**Share of S replaced by Se as a route to a target density in K2S3 (Cmc2_1)**

Calculations with r2SCAN+D3(BJ) in the unnamed code are used to find the share of S replaced by Se at which K2S3 (Cmc2_1) has a density of 2.74 g/cm³. A deviation of up to 0.05 g/cm³ is accepted. The search is limited to the settings 0, 33.3, 50, 83.3 and 100 %, since runs are possible there and nowhere else.

The search starts at 0 %. The result is 2.20 g/cm³. The first result, from a setting at the edge of the range, falls short of the target. What is left lies on one side of that setting. The run with 50 % follows, and its result is 2.85 g/cm³.

The target lies between the results at 0 % and 50 %, so the next run is at 33.3 %, between them. It gives 2.72 g/cm³. This is within the tolerance. The search is complete.